We want to find, among 10 crystals of four elements, a crystal whose estimated Vickers hardness is 8 GPa, allowing 1 GPa. The estimated Vickers hardness is calculated for one candidate after another with PET-OMat-S in UPET 0.3.1.

The following table lists the volume per atom for each candidate, taken from earlier calculations.

\begin{tabular}{lrr}
\hline
candidate & structure & volume per atom (Å³) \\
\hline
Ga2In2As3N & Pm & 22.88 \\
Al2Ga2InSb5 & Cm & 31.32 \\
Al8SbAs2P5 & R3m & 22.52 \\
AlGa3In2N6 & Cm & 12.85 \\
Ga2In3As2P3 & R3m & 25.40 \\
Al3GaIn4As8 & I-4m2 & 26.44 \\
InB2AsP2 & P3m1 & 16.49 \\
AlGa4AsP4 & Imm2 & 21.40 \\
Al4In4Sb5As3 & Pmm2 & 30.51 \\
GaIn2As2P & P3m1 & 26.62 \\
\hline
\end{tabular}

For crystals of four elements, earlier results suggest that where the volume per atom is larger, the estimated Vickers hardness is mostly lower. That points us toward the next candidate. The search begins with Al4In4Sb5As3, whose estimated Vickers hardness turns out to be 4 GPa. The value falls short, so we go to Al8SbAs2P5, whose volume per atom of 22.52 Å³ is smaller. We obtain 6 GPa. The straight line through the two most recent results meets the target at a volume per atom near 14.53 Å³. So AlGa3In2N6 is next, at 12.85 Å³, and it gives 13 GPa. A straight line through the last two results puts the target at a volume per atom of about 19.76 Å³. Of the remaining candidates, AlGa4AsP4 comes nearest (21.40 Å³), and it gives 7 GPa. The search is complete after four runs, since this crystal meets the requirement.